Among 11 crystals that contain titanium, we look for a density of 8.677 g/cm³, within 0.200 g/cm³, and run LDA in GPAW 26.7.0 on one candidate at a time. The following table lists the mean atomic mass, known beforehand for every candidate.

```
candidate   structure  mean atomic mass (u)
TiSn3O8         I-42m                  44.3
Ti2TaRu3       P4/mmm                  96.6
TiVGe2           Pmm2                  61.0
TiFe8W3          P3m1                  87.2
Hf3TiO8         P-43m                  59.3
TiGaN2         P4/mmm                  36.4
TiAlWC         P6_3mc                  67.7
ZrTiTa2Si4       Pmm2                  76.7
HfTiO4          P-4m2                  48.4
TiVSi4           Amm2                  35.2
HfTi2N3        I4/mmm                  52.7
```

Earlier results for crystals that contain titanium show that those with a higher mean atomic mass mostly have a higher density. This guides the choice of candidates.

The search starts with TiFe8W3 and yields 12.671 g/cm³. Too high. The next candidate, HfTiO4, has a lower mean atomic mass (48.4 u) and yields 8.052 g/cm³. A linear estimate from the last two results suggests a mean atomic mass of about 53.7 u. Among those left, HfTi2N3 is closest with 52.7 u. Its result is 8.814 g/cm³. This crystal meets 8.677 g/cm³, and the search concludes.